## Finding the strain along [010] under uniaxial stress at which Al2Ga4AsP5 (Pmm2) reaches a target minimum direct gap

For Al2Ga4AsP5 (Pmm2), the aim is to find the strain along [010] under uniaxial stress at which the minimum direct gap comes to 1.34 eV, within 0.01 eV, using PBEsol calculations in the unnamed code. Within this work, runs are possible at -1.5, -1, -0.5 and 0 % and at no other settings.

First, 0 % is tried, giving 1.45 eV. A value that is too high at an end of the range leaves just one direction to go. So the search moves to -1 %. This run gives 1.38 eV.

A straight line through the last two runs reaches the target at about -1.57 %. The nearest available setting is -1.5 %, and it gives 1.34 eV. Since this result is close enough to the target of 1.34 eV, the search ends.